One candidate at a time, the electron affinity is calculated with HSE06@PBE in GPAW until one of 11 films that contain tellurium gives 3.9 eV within 0.1 eV. All structures had been relaxed with PBE prior to the calculations. Band gap of each candidate, from earlier calculations:

| candidate | crystal structure | film | band gap (eV) |
|---|---|---|---|
| HgCdTe2(11-20) | – | 7 Å, Te at the surface | 1.6 |
| ZnCdTeSe(11-20) | P3m1 | 6.5 Å | 2.5 |
| Cd3TeSe2(11-20) | P3m1 | 6.7 Å | 2.1 |
| BiSb3Te5Se(010) | Cm | 4.3 Å | 2.1 |
| HfGeTe4(110) | Cmc2_1 | 3.8 Å | 2.0 |
| Cd3TeSeS(010) | Imm2 | 4.4 Å | 2.3 |
| CdTe(10-10) | wurtzite | 4.0 Å | 2.4 |
| Li2Te(111) | antifluorite | 11.3 Å | 3.5 |
| CsLiTeO4(100) | I-4 | 12.1 Å | 4.5 |
| Hg3TeSe2(110) | – | 7 Å, Se at the surface | 1.0 |
| Cd2TeS(110) | – | 9 Å, S at the surface | 1.6 |

Among films that contain tellurium, those with a larger band gap have mostly had a smaller electron affinity in earlier results. The choice follows this trend.

First candidate: BiSb3Te5Se(010), with an electron affinity of 3.3 eV. Since the value is below the target, HgCdTe2(11-20) follows, with its smaller band gap of 1.6 eV. It gives 3.9 eV. That matches the target within tolerance. The search ends with this crystal.